11 crystals that contain tungsten. Looking for a formation energy of -0.82 eV/atom (within 0.03 eV/atom). One calculation per candidate, rVV10 in VASP 6.6.1.

Table of candidates with their known mean atomic mass:

| candidate | structure | mean atomic mass (u) |
|---|---|---|
| W2Te3Se | Cm | 138 |
| W4Te7Se | Pm | 142 |
| W2Te3Se | P-6m2 | 138 |
| WMoTe4 | Pmmn | 132 |
| ReW2 | Fmmm | 185 |
| ZrWSe3S | P-3m1 | 91 |
| WSiGe | I4mm | 95 |
| WMoSe3S | P3m1 | 91 |
| Ta3WTe6Se2 | P3m1 | 138 |
| WTe2 | R3m | 146 |
| W2TeSe3 | Cm | 122 |

We pick using a trend seen before in crystals that contain tungsten. Those with a higher mean atomic mass mostly have a higher formation energy. The trend is not assumed beyond crystals that contain tungsten.

First candidate: Ta3WTe6Se2. Formation energy: -0.25 eV/atom. Too high. Next comes ZrWSe3S, whose mean atomic mass is lower at 91 u. Its result is -0.84 eV/atom. The crystal we looked for is found. The search ends.